## Biaxial strain in the (0001) plane as a control on the density of TiSnSe2S2 (P3m1)

To determine the biaxial strain in the (0001) plane that gives TiSnSe2S2 (P3m1) a density of 4.95 g/cm³ (within 0.01 g/cm³), I performed calculations with PBE+D3(BJ) in VASP. The available data are limited to the settings -3, -2, -1 and 0 %.

At 0 %, the starting point, the result is 4.88 g/cm³.
The search has so far produced a value that is too low. As stretching a crystal usually lowers its density, the setting to try next is −2 %. Its result is 5.02 g/cm³.
From the last two runs, a linear estimate puts the target at roughly −1.0 %. At −1 %, the nearest available setting, the result is 4.95 g/cm³.
This meets the target of 4.95 g/cm³ within the tolerance, which concludes the search.